### Selecting by elastic constant C33 among crystals of three elements

I sought, among 13 crystals of three elements, a crystal with an elastic constant C33 of 63 GPa within 10 GPa. The elastic constant C33 was computed with PBEsol in the unnamed plane-wave code, one candidate at a time. From earlier calculations, the volume per atom of each candidate is already known. I list these values in the following table.

```
candidate           volume per atom (Å³)
HfTiC2 (P4/mmm)                     11.1
AlIr2W (P4/mmm)                     14.0
Ga2In5As7 (R3m)                     26.6
Si14SnC (P-42m)                     19.2
MgHg2Te3 (P3m1)                     34.1
In2GeTe (I-42d)                     32.3
Sn4Te3Se (R3m)                      30.4
TaRuGe (P-6m2)                      15.1
TiAgRu2 (I-4m2)                     14.4
GaInSe3 (P6_3/mmc)                  24.6
LaScSn (I4/mmm)                     28.4
Li6ZnAg (R-3m)                      16.1
CuBiO2 (R-3m)                       17.1
```

Among crystals of three elements, a larger volume per atom has mostly gone together with a lower elastic constant C33 in earlier results, and I let this guide my choice.

The search starts with HfTiC2. Its elastic constant C33 is 545 GPa. Too high. The next choice is therefore MgHg2Te3, with a larger volume per atom of 34.1 Å³. Its result is 62 GPa. This is the crystal I was looking for, so the search ends here, after two runs.